The biaxial strain in the (0001) plane at which Na2OsO4 (P-62m) reaches the wanted density

For Na2OsO4 (P-62m), we want a density of 5.86 g/cm³ (within 0.02 g/cm³) and ask which biaxial strain in the (0001) plane gives it. Calculations with PBE in VASP were used to find out. Our choice was restricted to the settings we could actually run, which were -3.6, -2.4, -1.2 and 0 %.

The run at -2.4 % comes out at 5.98 g/cm³.
Our current value is too high. From physics we expect that stretching a crystal usually lowers its density. Following that, we chose -1.2 %, and it gave 5.86 g/cm³.
We stopped here, since this result is within the tolerance. In total the search took two runs.